Calculations with SevenNet-0 in SevenNet are used to identify, among 11 crystals that contain aluminium, a crystal with a shear modulus of 32.46 GPa, within 3.00 GPa. Candidates are taken one at a time.

The table below lists the formation energy of each candidate as obtained in earlier calculations.

<table>
<tr><th>candidate</th><th>formation energy (eV/atom)</th></tr>
<tr><td>Al6Ni3Rh2Ru (Pmm2)</td><td>-0.831</td></tr>
<tr><td>Sc2AlGa2N5 (R3m)</td><td>-1.030</td></tr>
<tr><td>Al5In3O12 (P1)</td><td>-2.401</td></tr>
<tr><td>LuScAl2O6 (P4/mmm)</td><td>-3.030</td></tr>
<tr><td>Al7Sb2As2P3 (R3m)</td><td>-0.428</td></tr>
<tr><td>ScAlAg2O4 (P-3m1)</td><td>-2.098</td></tr>
<tr><td>Al3InO6 (Pc)</td><td>-2.573</td></tr>
<tr><td>Zn2Al3InO8 (Cm)</td><td>-2.288</td></tr>
<tr><td>AlGa9In2N12 (Cm)</td><td>-0.468</td></tr>
<tr><td>Al2TeC (R3m)</td><td>-0.009</td></tr>
<tr><td>Al6Co2NiRu3 (P-3m1)</td><td>-0.688</td></tr>
</table>

Previous results for crystals that contain aluminium show formation energy and shear modulus varying in opposite directions in most cases, those with a higher formation energy having a lower shear modulus. This was used to direct the search.

1. AlGa9In2N12 is calculated first and gives 81.11 GPa.
2. Since the result is too high, Al2TeC is chosen next for its higher formation energy of -0.009 eV/atom. Its calculated value is 18.67 GPa.
3. A straight line through the last two results puts the target at a formation energy of about -0.110 eV/atom. Of the remaining candidates, Al7Sb2As2P3 comes nearest, with -0.428 eV/atom, and gives 25.47 GPa.

The search ended without a result. On the evidence of the computed values and the rule that guided the selection, the sought crystal would have a formation energy between -0.468 eV/atom and -0.428 eV/atom, but none of the remaining untried candidates falls within that range. The closest value obtained was that of Al7Sb2As2P3, at 25.47 GPa.